Screening films that contain phosphorus by work function

The question is which of 15 films that contain phosphorus has a work function of 5.3 eV, to within 0.1 eV. We answer it with PBEsol calculations in GPAW, one candidate at a time. The following table gives the mean nearest-neighbour distance of each candidate as obtained in earlier calculations.

\begin{tabular}{lrrr}
\hline
candidate & crystal structure & film & mean nearest-neighbour distance (Å) \\
\hline
Co2AsP(010) & Pmn2\_1 & 10.4 Å & 2.24 \\
ZrCuSiP(100) & P4/nmm & 3.6 Å & 2.37 \\
MoP4(001) & C2/c & 8.1 Å & 2.22 \\
TaAsP(100) & C2/m & 11.9 Å & 2.54 \\
AlB3As2P2(010) & Cm & 5.1 Å & 2.02 \\
VP(10-10) & NiAs type & 5.3 Å & 2.34 \\
Ta2AsP(100) & Imm2 & 6.7 Å & 2.48 \\
MoAsP(010) & Cmc2\_1 & 22.9 Å & 2.36 \\
InBP2(11-20) & P3m1 & 5.4 Å & 2.08 \\
TaNbP2(010) & Pc & 14.1 Å & 2.48 \\
CsMnP(100) & P4/nmm & 3.8 Å & 2.60 \\
CoP(001) & – & 11 Å, P at the surface & 2.18 \\
AlBP2(100) & C2/m & 11.7 Å & 2.01 \\
SrCo2P2(101) & I4/mmm & 7.1 Å & 2.33 \\
ZrTaNbP3(10-10) & – & 10 Å, Zr at the surface & 2.53 \\
\hline
\end{tabular}

Among films that contain phosphorus, a larger mean nearest-neighbour distance mostly goes with a smaller work function in earlier results. We use this trend to choose the next candidate.

The search begins with CsMnP(100), which yields 2.9 eV. The value falls short of the target, and we choose AlBP2(100), whose mean nearest-neighbour distance is smaller at 2.01 Å. It gives 5.3 eV. This crystal therefore matches the target of 5.3 eV, and the search stops after two runs.